Screening crystals that contain oxygen by maximum atomic spin moment

The search asks which of 11 crystals that contain oxygen has a maximum atomic spin moment of 1.6 μB, within 0.1 μB. The maximum atomic spin moment is calculated with PBEsol in Quantum ESPRESSO 7.5, one candidate at a time. Values of the density of states near the Fermi level for all candidates, taken from earlier calculations, appear in the following table.

| candidate | structure | DOS within 0.2 eV of the Fermi level (states/eV per atom) |
|---|---|---|
| LiAlCo2O4 | C2/m | 0.41 |
| RuPbO3 | Imma | 0.73 |
| Mn2CdGeO6 | P-3m1 | 0.34 |
| Mn2CoO3 | Immm | 0.57 |
| BaSrCr2O6 | Fm-3m | 0.71 |
| Ba2NbRuO6 | P4/mmm | 0.31 |
| TiOF | R-3m | 0.71 |
| MnGa2GeO6 | P-6m2 | 0.14 |
| Ti2MnCuO6 | R3 | 0.30 |
| MnAsO3 | R3m | 0.15 |
| Sr2CoMoO6 | Fm-3m | 0.39 |

Among crystals that contain oxygen, earlier results indicate that a higher density of states near the Fermi level mostly goes with a smaller maximum atomic spin moment, so the search was steered by the density of states near the Fermi level of each candidate. Calculating LiAlCo2O4 first yields a maximum atomic spin moment of 2.5 μB. That result is too high, so the next candidate is a crystal with a higher density of states near the Fermi level: Mn2CoO3, whose density of states near the Fermi level is 0.57 states/eV per atom. It gives 3.7 μB. The result for Mn2CoO3 moved away from the target, against the rule of thumb, which shows that the density of states near the Fermi level is not all that matters. The search continues from here. Since the value lies above the target, the search moves to a higher density of states near the Fermi level and takes RuPbO3 (0.73 states/eV per atom), which yields 0.5 μB. The value falls short, so BaSrCr2O6 is calculated next, as its density of states near the Fermi level of 0.71 states/eV per atom is lower. This gives 1.6 μB. With this the search ended, since this crystal meets the target of 1.6 μB, after four runs in total.